We searched for the pressure that gave Fe2As (P4/nmm) a density of 8.73 g/cm³, within 0.02 g/cm³. The calculations used PBEsol in the unnamed plane-wave code. The answer had to come from runs at 0, 0.3, 0.7, 1.5, 3, 5 and 7.5 GPa. Those were the only settings allowed.

The search began at 0 GPa, which gave 8.43 g/cm³. The current value was too low. The next step followed from the fact that pressure raises the density. We chose 0.7 GPa. It gave 8.48 g/cm³. We drew a straight line through the last two results. It hit the target near 4.20 GPa. We ran the closest setting, 5 GPa, and got 8.74 g/cm³. The result was close enough to the target of 8.73 g/cm³. The search ended after three runs.